Matching a target formation energy within crystals that contain tantalum

Among 8 crystals that contain tantalum we look for a crystal whose formation energy is -3.02 eV/atom to within 0.10 eV/atom. Each candidate is calculated separately with r2SCAN, using VASP. The mean atomic mass of each candidate is already known and listed below.

```
candidate   structure  mean atomic mass (u)
Ta3NbC4          C2/m                 85.47
La5YTa2O14       C2/m                 62.24
ScTaZnPt         P4mm                121.59
TaAlPb2O6        Pmm2                 71.83
TiTa2Nb3C6         Pm                 63.38
Ti3TaMn4         C2/m                 68.04
TiTa2CrO8        Imm2                 49.15
TaNbO5           Immm                 50.55
```

The choice is guided by a trend seen in earlier results for crystals that contain tantalum: where the mean atomic mass is higher, the formation energy is mostly higher.

The search begins with Ti3TaMn4, and the result is -0.08 eV/atom.

The value is too high. Moving to a lower mean atomic mass, we calculate TiTa2CrO8, whose mean atomic mass is 49.15 u, and obtain -3.02 eV/atom.

This matches the target of -3.02 eV/atom within the tolerance. The crystal sought has been found.